This experiment determines, with MACE-MPA-0 in MACE, the biaxial strain in the (11-20) plane at which Co2NiSi6 (P-3m1) has a mean nearest-neighbour distance within 0.0020 Å of 2.3196 Å. No setting other than -1.2, 0, +1.2 and +2.4 % can be used in the runs.

At -1.2 % the first result is 2.2907 Å. At this stage the result is too low, and stretching a crystal usually moves its atoms apart. Setting +1.2 % is therefore run next. It gives 2.3209 Å. The value is within the tolerance, which ends the search after two runs. Interpolation between runs: exactly 2.3196 Å at about +1.10 %.